**Determination of the strain along a shortest lattice vector under uniaxial stress that gave Ga4N3Cl3 (single layer) the wanted mean nearest-neighbour distance**

The objective was a mean nearest-neighbour distance of 1.9371 Å (tolerance 0.0004 Å) for Ga4N3Cl3 (single layer), adjusted through the strain along a shortest lattice vector under uniaxial stress. Runs were done in VASP with LDA. Runs were restricted to -2, -1, 0, +1 and +2 %.

Run one was done at 0 % and gave 1.9418 Å. Because stretching a crystal usually moves its atoms apart, and because the value so far was too high, the search continued with −1 %. This run gave 1.9395 Å.

A straight line through the last two runs reached the target at about −2.0 %. The nearest available setting was −2 %, which gave 1.9371 Å. This satisfied the target value, 1.9371 Å, within the tolerance. The search was stopped after three runs.